Finding the strain along [001] under uniaxial stress that gives HfSnO4 (P2_1/c) the wanted band gap

At which strain along [001] under uniaxial stress does the band gap of HfSnO4 (P2_1/c) come to 4.301 eV, within 0.005 eV? Calculations with HSE06@PBE in GPAW answer this. Structures were not relaxed with the method used here but earlier, with PBEsol. You may choose from 0, +1, +2 and +3 %, and no other settings are possible.

We start at 0 % and obtain 4.364 eV. Since the starting setting was an extreme one and its result came out too high, the search can only move in one direction. Trying +1 % gives 4.334 eV. A straight line through the last two runs reaches the target at about +2.1 %. The nearest available setting is +2 %, which gives 4.302 eV. The target of 4.301 eV is now met within the tolerance, and the search is complete.